# Finding the biaxial strain in the (001) plane that brings CsCaI2Br (Pmmm) to a chosen density

This search asks which biaxial strain in the (001) plane gives CsCaI2Br (Pmmm) a density of 4.001 g/cm³, to within 0.010 g/cm³. Each step is a PBEsol calculation in VASP. Only the settings -2, -1, 0, +1 and +2 % are available for calculation.

A first calculation at 0 % yields 4.116 g/cm³. The value so far is too high. Since stretching a crystal usually lowers its density, the next run moves to +1 %, which gives 4.059 g/cm³. Drawing a straight line through the two latest points puts the target near +2.0 %. At +2 %, the nearest setting we can use, the value is 4.003 g/cm³. This one is within the tolerance, and the search finishes.